At what biaxial strain in its plane does the mean nearest-neighbour distance of GaTe (single layer) reach 2.5417 Å, to within 0.0005 Å? We answer this with calculations using PBEsol in GPAW 26.7.0. The choice is restricted to -1, -0.5, 0, +0.5 and +1 %, since these are the only settings at which a run can be made.

Our first calculation is made at 0 %. It gives 2.5447 Å. So far the value is too high. Physics gives a clear hint here: stretching a crystal usually moves its atoms apart. Following that hint, we move to -0.5 % and obtain 2.5420 Å. This result lies within the tolerance, which completes the search.